How to screen crystals that contain selenium for a target transverse speed of sound

This search goes through 11 crystals that contain selenium to find one with a transverse speed of sound of 3.0 km/s, within 0.1 km/s. The transverse speed of sound is calculated with PET-OMAD-S in UPET 0.3.1, one candidate at a time.

We already know the mean atomic mass of all candidates. It is listed below.

```
candidate    structure  mean atomic mass (u)
Cd4TeSe2S           Cm                  95.9
Mg5Te3Se2         C2/m                  66.2
In3CuSb2Se2      P-4m2                 101.2
Hg3SeS2           Imm2                 124.1
CaGa2Se4           I-4                  70.8
Cd5Te4Se           R3m                 115.1
Ca5Se4S           Immm                  54.8
ZrPtSn2Se8        C2/m                  96.3
Y4MgZnSe8        F-43m                  76.9
TaVSe5             P-1                  89.5
CsInSe2         I4/mcm                 101.4
```

What do earlier results for crystals that contain selenium tell us? Mostly, a higher mean atomic mass goes together with a lower transverse speed of sound, and we will let this guide the choice.

1. To start, we calculate TaVSe5 and obtain 2.3 km/s.
2. This is too low, so a crystal with a lower mean atomic mass is taken next: Mg5Te3Se2, with 66.2 u. It gives 2.7 km/s.
3. That falls short, so the next candidate is Ca5Se4S, with a lower mean atomic mass of 54.8 u. Its result is 3.0 km/s.

That value is close enough to the target of 3.0 km/s, and this crystal is the one the search was after. It took three runs.